**Finding the share of Ag replaced by Li at which AgI (wurtzite) reaches a given lattice parameter a**

The question is at which share of Ag replaced by Li the lattice parameter a of AgI (wurtzite) reaches 4.545 Å, within 0.003 Å. I answered it with PBEsol calculations in VASP. The available settings for runs are 0, 16.7, 66.7, 83.3 and 100 %, and no others.

Run one, at 66.7 %: 4.501 Å. Since the result is too low and a single run shows no direction, I ran 16.7 % next. It gives 4.544 Å. This lies within the tolerance of the target, which ends the search.